At which biaxial strain in the (010) plane does the strain normal to the plane of WSnO4 (Pnna) reach -0.61 %, within 0.10 %? We answer this with calculations using PBEsol in VASP. Runs are available at -2.4, -1.2, +1.2 and +2.4 % and at no other settings.

Starting at +2.4 %, the calculation returns -1.38 %. The value so far is too low. We know that a crystal that is stretched in a plane usually gets thinner across it, so the next setting to try is -1.2 %. It gives 0.68 %. A linear estimate from the last two runs points to about +1.1 %. The nearest setting available is +1.2 %, and there the result is -0.68 %. That is within the tolerance, and no further runs are needed.

For reference, here are all the runs from this section, in the order they were carried out.

| strain (%) | normal strain (%) |
|---|---|
| 2.4 | -1.38 |
| -1.2 | 0.68 |
| 1.2 | -0.68 |